# Strain along [11-20] under uniaxial stress and the band gap of GaInO3 (R3c)

The task is to find the strain along [11-20] under uniaxial stress that brings the band gap of GaInO3 (R3c) to 1.70 eV. A deviation of up to 0.01 eV is accepted. We use vdW-DF-cx in SIESTA. The geometries come from an earlier relaxation with PBEsol. The available settings are -0.8, 0, +0.8 and +1.6 %. No others can be used.

The first run, at 0 %, gives 1.68 eV.
This is too low. One run does not show which way to go. So a second run is made at +1.6 %. It gives 1.61 eV.
The last two runs suggest, on a straight line, about −0.46 %. So the next run is at −0.8 %, the nearest setting. It gives 1.70 eV.
This matches the target within the tolerance, so the search ends after three runs.